## Search among crystals that contain arsenic for a crystal with the wanted volume per atom

The goal is a volume per atom of 23.28 Å³, with a tolerance of 0.20 Å³. We go through 9 crystals that contain arsenic one at a time and calculate the volume per atom with PBE+D3(BJ) in CP2K 2026.2. The mean atomic mass of each candidate is already known and appears in the table below.

```
candidate             mean atomic mass (u)
Li4SiSnAs4 (Amm2)                    47.42
Al3In2SbAs4 (Cm)                     73.20
In3AsPN (P3m1)                       77.39
Ga2In4As3N3 (Cm)                     72.13
GaAs (zinc blende)                   72.32
BAs (zinc blende)                    42.87
CdSnAs2 (I-42d)                      95.24
AlGa2As3 (C222_1)                    65.20
Al3Ga3Sb3AsP2 (P31m)                 66.02
```

The search draws on earlier results for crystals that contain arsenic, which show that a higher mean atomic mass mostly comes with a larger volume per atom.

The first candidate is CdSnAs2, with a volume per atom of 28.62 Å³. Since the value is too high, the next choice is In3AsPN, with a lower mean atomic mass of 77.39 u. The calculation returns 23.29 Å³. The search therefore ends with this crystal as the one sought.